MgCdS2 (P3m1): setting the minimum direct gap by thickness of a film with (11-20) faces

Goal: find the thickness of a film with (11-20) faces at which MgCdS2 (P3m1) has a minimum direct gap of 2.387 eV within 0.010 eV, using PBE+D3 calculations in VASP 6.6.1. Before the calculations, each structure was relaxed with r2SCAN. Runs are possible only at 6.1, 8.1, 10.2 and 12.2 Å.

With 8.1 Å as the starting point, the value is 2.532 eV. With the value above target and no direction yet known, a run at 12.2 Å follows and yields 2.330 eV. Results at 8.1 Å and 12.2 Å lie on either side of the target. At 10.2 Å, between them, the value is 2.394 eV. The target of 2.387 eV is met within the tolerance, and the search is complete after three runs.

Below, the runs appear in the sequence in which they were carried out.

| thickness (Å) | minimum direct gap (eV) |
|---|---|
| 8.1 | 2.532 |
| 12.2 | 2.330 |
| 10.2 | 2.394 |